For InPt3 (Cu3Au type), the volume per atom is to be brought to 16.11 Å³ within 0.01 Å³ by choosing the biaxial strain in the (001) plane. Runs use r2SCAN in the unnamed plane-wave code. No setting other than -1.5, -1, -0.5 and 0 % can be run.

At 0 %, the first calculation gives 16.17 Å³.

The value so far is too high. Since stretching a crystal usually gives it more volume, the next setting is -1 %, on the side this points to. It gives 16.04 Å³.

Drawing a straight line through the last two results puts the target near -0.46 %. At -0.5 %, the nearest available, the value is 16.11 Å³.

That meets the target of 16.11 Å³ within the tolerance, so no further runs are needed.